Locating the biaxial strain in the (001) plane at which CeYCo4Si4 (C2/m) reached the desired density

The search concerned CeYCo4Si4 (C2/m): at which biaxial strain in the (001) plane would its density be 6.947 g/cm³, within 0.020 g/cm³? It was carried out with LDA in GPAW 26.7.0. No settings other than -2, -1, 0, +1 and +2 % could be used for the runs.

A first run was made at 0 %. It gave 6.770 g/cm³.

The current result was too low. As stretching a crystal usually lowers its density, the setting was moved to −2 %, where the value came out at 6.940 g/cm³.

With this value inside the tolerance, the search was complete after two runs.